Calculations with GFN1-xTB in tblite are used to locate the biaxial strain in the (010) plane at which Ga2InAs3 (Imm2) has a volume per atom of 24.61 Å³, within 0.03 Å³. Calculations are available only at -0.5, 0, +0.5 and +1 %.

The initial run is made at 0 % and gives 24.40 Å³. It is known that stretching a crystal usually gives it more volume. Given a result that is too low, the search continued with +0.5 %, which gave 24.55 Å³. The result approached the target but did not reach it. A further step to +1 % gives 24.70 Å³. Between +0.5 % and +1 % no further setting is available, and neither of their results lies within the tolerance of the target value. The target, 24.61 Å³, would be reached at about +0.70 % on a straight line between them. The closest result is that of +0.5 %, 24.55 Å³.